# Finding a crystal with a chosen maximum zone-centre phonon frequency without LO shift among crystals that contain germanium

Which of 10 crystals that contain germanium has a maximum zone-centre phonon frequency without LO shift of 391.30 cm⁻¹, within 20.00 cm⁻¹? To find out, the maximum zone-centre phonon frequency without LO shift was calculated for one candidate after another with PBEsol in GPAW.

Values of the bulk modulus from earlier calculations are available for all the candidates and are listed in the table.

```
candidate,structure,bulk modulus (GPa)
SiGe2,Imm2,78
Ge2SnS3,P3m1,52
CsGeI2Cl,P4/mmm,24
Si3GeC4,P3m1,214
GeSn2C,Pmm2,75
MoSiGe,I4mm,198
GeSnTeSe,Pmm2,43
SiGe4Sn,P3m1,65
ScGeSe2I,I-4m2,44
Cs3CuGe4,Pmmn,18
```

Among crystals that contain germanium, previous results show that the maximum zone-centre phonon frequency without LO shift is mostly higher where the bulk modulus is higher, so the choice was guided by the bulk modulus.

The search started with Si3GeC4, giving a maximum zone-centre phonon frequency without LO shift of 887.51 cm⁻¹. The value is above the target, so the next candidate has a lower bulk modulus. This is SiGe4Sn (65 GPa), which gives 379.28 cm⁻¹. This is close enough to 391.30 cm⁻¹ to meet the tolerance, so this crystal is the one that was wanted.